The question here is which of the 11 crystals of three elements comes to a minimum direct gap of 2.065 eV, to within 0.090 eV. Calculations are done one candidate at a time, with GLLB-SC in GPAW 26.7.0. Geometry relaxation was done separately with r2SCAN+D3(BJ), and the resulting structures were used as they stood. Each candidate's mean atomic mass, known in advance, is as follows.

```
candidate,structure,mean atomic mass (u)
C4S3Cl4,P-1,26
W2SeS3,P2_1/m,90
Ga2TeSe,P6_3mc,87
Mo4Se7S,P3m1,81
Mo4Se7S,Pm,81
BiSb3Te6,Pm,134
Be4I5Br3,P1,76
Ga4Te3Se,Pm,93
Zr3Se2S4,P-1,62
Ga2TeSe,Cm,87
HgPbTe2,R3m,166
```

Among crystals of three elements, a higher mean atomic mass has mostly gone with a smaller minimum direct gap in earlier results. The search used this as a guide.

Ga2TeSe (P6_3mc) is calculated first and gives 1.094 eV.

Too low. Moving to a lower mean atomic mass, the search takes Zr3Se2S4, at 62 u, which returns 2.045 eV.

As this is close enough to the target of 2.065 eV, no further crystals were examined.